A transverse speed of sound of 2.54 km/s, within 0.06 km/s, is the target. The 12 candidates are crystals that contain tantalum, and each is calculated individually with SevenNet-l3i5 in SevenNet.

The following table lists the mean atomic mass, which is known for every candidate.

| candidate | mean atomic mass (u) |
|---|---|
| Ta2C (CdI2 type) | 124.6 |
| TaAl10W (P312) | 52.9 |
| TaVSiC (R3m) | 68.0 |
| LiTa2AuO6 (R3) | 66.2 |
| Ba3Ti2TaO9 (P4/mmm) | 55.5 |
| TaNbC2 (P-3m1) | 74.5 |
| TaVC2 (P4/mmm) | 64.0 |
| Ti4TaAlGa4 (C2/m) | 67.8 |
| TaSiC2 (P6_3mc) | 58.3 |
| TaReSi2Pb2 (C2/m) | 139.6 |
| TaNbO4 (P2_1/c) | 56.3 |
| TaCo2Cu (P4/mmm) | 90.6 |

For crystals that contain tantalum, earlier results link mean atomic mass and transverse speed of sound. Those with a higher mean atomic mass mostly have a lower transverse speed of sound. This relation guides the choice.

The search starts with TaAl10W, which gives 2.64 km/s.

Since the result lies above the target, a crystal with a higher mean atomic mass is taken next: TaSiC2, at 58.3 u, which gives 2.94 km/s.

The result for TaSiC2 runs against the expected trend. Thus the mean atomic mass is not the only factor. Since the result is too high, TaNbC2 is chosen next for its higher mean atomic mass of 74.5 u. It yields 3.57 km/s.

With TaNbC2, the search moved away from the target despite the rule of thumb. The mean atomic mass is only part of the picture. Since the result is too high, Ta2C is chosen next for its higher mean atomic mass of 124.6 u. It yields 2.55 km/s.

This value is within the tolerance. The search thus ends after four runs with this crystal.